Adjusting pressure to bring GaCuO2 (R-3m) to a target elastic constant C33

Target for GaCuO2 (R-3m): an elastic constant C33 of 596.26 GPa, within 10.00 GPa. I vary the pressure and calculate each setting with PBEsol in VASP 6.6.1. The settings available to me are 0, 5, 10, 15 and 20 GPa, and no others.

The first setting I try is 0 GPa. Result: 497.22 GPa. The first run already sat at an end of the available settings and gave a value that is too low. Only one direction is left to try. I took 10 GPa, which gives 596.61 GPa. Close enough to 596.26 GPa. I stop the search after two runs.